Here the task is to find, among 11 crystals that contain zinc, a crystal with a bulk modulus of 126 GPa, within 6 GPa. The bulk modulus is calculated in SevenNet 0.13.0 with SevenNet-l3i5+D3(BJ), candidate by candidate. Earlier calculations give the mean nearest-neighbour distance of each candidate, as listed below.

```
candidate   structure  mean nearest-neighbour distance (Å)
MgZnGe2O6      Pmc2_1                               1.9303
Mg4ZnO5          R-3m                               2.1041
Mg2ZnHgSe4         Cm                               2.5278
Zn2AlAgO4       I-42m                               1.9015
Zn2PCl           P3m1                               2.3451
ZnInTlO4          R3m                               2.0989
MgZnSi2O6      Pmc2_1                               1.8397
Zn2PI             R3m                               2.4124
ZnO         rock salt                               2.1515
MgZnSe2           R3m                               2.4787
Zn4SiSnO8         I-4                               1.8468
```

For crystals that contain zinc, previous results indicate that the bulk modulus is mostly lower where the mean nearest-neighbour distance is larger. The search uses this to select candidates.

The search starts with Zn2PCl, which gives 34 GPa.

Too low a result calls for a smaller mean nearest-neighbour distance. The choice falls on ZnInTlO4, whose mean nearest-neighbour distance is 2.0989 Å, and it gives 129 GPa.

The value matches 126 GPa within the tolerance, so this is the crystal sought.